The goal is the biaxial strain in the (0001) plane that brings the in-plane stress of BAs (wurtzite) to -4.218 GPa, with a tolerance of 0.700 GPa. The runs use PBE in VASP. Only the settings -2, -1, +1 and +2 % are available for runs.

The search begins at +2 %, with a result of 6.682 GPa. Because more stretching needs more tensile stress, a result that is too high points to +1 % as the next setting. That run gives 3.502 GPa. A linear estimate from the last two runs puts the target near -1.4 %. We run at -1 %, the closest available setting, and obtain -3.841 GPa. The target of -4.218 GPa is met within the tolerance, so no further run is needed.

The runs described above appear below in the order in which they were carried out.

| strain (%) | in-plane stress (GPa) |
|---|---|
| 2 | 6.682 |
| 1 | 3.502 |
| -1 | -3.841 |